The objective was a formation energy of -0.826 eV/atom (tolerance 0.002 eV/atom) for CsK3Se6 (Cm), adjusted through the share of Se replaced by S. Runs were done in VASP with PBEsol. No runs could be made outside the settings 0, 16.7, 66.7, 83.3 and 100 %.

The search started at 100 %, which gave -0.840 eV/atom. The search started from an end setting, where the value was found to be too low. This left settings on one side only. 66.7 % followed and yielded -0.827 eV/atom. The result met the target of -0.826 eV/atom within the tolerance, so no further runs were made.